# Progress on finding the biaxial strain in the (110) plane that gives TiCo2Ir (P4/mmm) the wanted strain normal to the plane

For TiCo2Ir (P4/mmm) we set out to find the biaxial strain in the (110) plane at which its strain normal to the plane reaches 0.28 %, within 0.07 %, by calculation with PBEsol in CP2K 2026.2. Our runs are restricted to -1, -0.5, +0.5 and +1 %, which means any answer must come from among these points.

The first run, at +1 %, gave −0.62 %. Since a crystal that is stretched in a plane usually gets thinner across it, and the value found so far was too low, the search shifted to −0.5 %, where the result was 0.33 %. The result matches the target of 0.28 % within the tolerance, and with two runs made the search was finished.